Calculations with PET-OMAD-S, performed in UPET 0.3.1, are used to find the strain along [001] under uniaxial stress that brings the volume per atom of ZnCdO2 (Pmc2_1) to 13.884 Å³ within 0.005 Å³. The set of settings for which runs are possible is limited to 0, +1, +2 and +3 %.

The initial run is performed at 0 % and gives 13.816 Å³. Because stretching a crystal usually gives it more volume, and the current value is too low, the search was moved to +1 %. There, 13.846 Å³ was obtained. The straight line through the two latest values crosses the target at roughly +2.3 %. Accordingly, +2 % is chosen as the nearest available setting, and 13.881 Å³ is obtained. The target value, 13.884 Å³, is thus reached within the tolerance, and the search was stopped.